**Screening crystals that contain strontium for a target Young's modulus**

The question was which of 8 crystals that contain strontium had a Young's modulus of 33.82 GPa, within 6.00 GPa. I calculated the Young's modulus for one candidate at a time with PBEsol in VASP. The formation energy of each candidate was already known from earlier calculations:

| candidate | structure | formation energy (eV/atom) |
|---|---|---|
| SrCa3Br2N2 | Pm | -1.52 |
| SrCu2Se2 | I4/mmm | -0.84 |
| SrCaNb2O6 | Fm-3m | -2.92 |
| SrCa4La3 | Im-3m | 0.12 |
| SrCaMg4Sb4 | C2/m | -0.73 |
| SrTiO3 | cubic perovskite | -3.28 |
| SrAs2O6 | P-31m | -1.90 |
| SrYPb6 | Fm-3m | -0.37 |

I relied on a trend seen in earlier results for crystals that contain strontium: a higher formation energy mostly came with a lower Young's modulus.

The search began with SrTiO3, for which I got 290.68 GPa.

Too high, so I moved to a higher formation energy and tried SrCa4La3, whose formation energy is 0.12 eV/atom. The result was 33.78 GPa.

Since that was close enough to 33.82 GPa, this crystal was the one sought.